For Si3N4 (I-43d), we search for the biaxial strain in the (111) plane that gives a volume per atom of 9.839 Å³ within 0.050 Å³. The calculations use BLYP in SIESTA. Calculations are possible at -3, -1.5, 0, +1.5 and +3 % and at no intermediate or further settings.

The first run, at +1.5 %, gives 10.323 Å³.
The current result is too high. It is known that stretching a crystal usually gives it more volume. The search accordingly steps to 0 %, where the value becomes 10.072 Å³.
From a linear estimate through the last two runs, the target lies at about -1.4 %. The closest setting we can use is -1.5 %, which gives 9.828 Å³.
The result meets the target within the tolerance, and the search stops after three runs.